Which of the crystals that contain lithium has the wanted formation energy?

Which of these 14 crystals that contain lithium has a formation energy of −2.148 eV/atom, within 0.090 eV/atom? To answer that, the candidates were calculated one at a time with PBE+D3(BJ) in SIESTA. From earlier calculations, the volume per atom of each candidate is already known:

```
candidate     structure  volume per atom (Å³)
Li3As            P6/mmm                 20.80
LiAgGeS3           P2_1                 21.03
LiBr          CsCl type                 20.91
Li2SO4           P2_1/c                 11.69
LiGaCl4            C2/m                 21.24
LiAlF4             R-3m                  9.66
Li2SnF6           P-31m                 10.94
LiAlSi2N4           I-4                  9.68
NaLi3Br4          Pm-3m                 21.46
Ba2NaLiAs2        P-62m                 28.19
Ba2NaLiBi2        P-62m                 34.28
Ba2NaLiP2         P-62m                 26.39
LiCl          rock salt                 16.17
LiBr        zinc blende                 24.51
```

The choice is guided by earlier results for crystals that contain lithium: in those, a larger volume per atom mostly came with a higher formation energy.

I started with Li2SnF6, which gives −2.970 eV/atom.

Since the value falls short, the next candidate is Li3As, whose volume per atom of 20.80 Å³ is larger. The result is −0.562 eV/atom.

A straight line through the last two results puts the target at a volume per atom of about 14.31 Å³. Of the crystals left, LiCl comes nearest (16.17 Å³), and it gives −2.100 eV/atom.

With −2.100 eV/atom, LiCl is close enough to −2.148 eV/atom. That makes three runs altogether.